**Tuning the band gap of Ge2Sn2Se5S3 (single layer) by biaxial strain in its plane**

Which biaxial strain in its plane gives Ge2Sn2Se5S3 (single layer) a band gap of 0.41 eV, to within 0.01 eV? Calculations with LDA in GPAW 26.7.0 are used to find out. These calculations start from structures relaxed with PBEsol. Consider only -1.2, 0, +1.2 and +2.4 %, since runs at any other setting are not possible here.

Start with 0 %. The result is 0.29 eV. Since the value is too low and one run does not fix the direction, a second point is taken at -1.2 %. It gives 0.22 eV. A linear estimate based on the last two runs gives about +2.1 %. At +2.4 %, the nearest available setting, the result is 0.41 eV. This meets the target of 0.41 eV within the tolerance. The search ends after three runs.